# Matching a wanted volume per atom within crystals of three elements

The aim is to find which of 9 crystals of three elements has a volume per atom of 21.507 Å³ to within 0.400 Å³. Candidates are taken one at a time and calculated with rev-vdW-DF2 in VASP.

The table below lists the mean atomic mass of each candidate, which is already known.

| candidate | mean atomic mass (u) |
|---|---|
| MgCuO2 (P4/nmm) | 30 |
| Ge4Se3S (Pc) | 70 |
| Ge4Se3S (Cc) | 70 |
| In2TeO3 (Pma2) | 68 |
| WMo3O12 (Amm2) | 41 |
| Ge2TeSe (P4/mmm) | 88 |
| MgSn3O4 (Amm2) | 56 |
| SiAs2C (Pmn2_1) | 47 |
| Bi3SbS8 (Cm) | 84 |

To choose among the candidates, we relied on a trend seen in earlier results for crystals of three elements: a higher mean atomic mass mostly comes with a larger volume per atom.

The search begins with SiAs2C. Its volume per atom is 17.377 Å³. Too low, so we move to a higher mean atomic mass. The candidate In2TeO3 has 68 u and gives 21.358 Å³. This crystal therefore meets the requirement, which completes the search after two runs.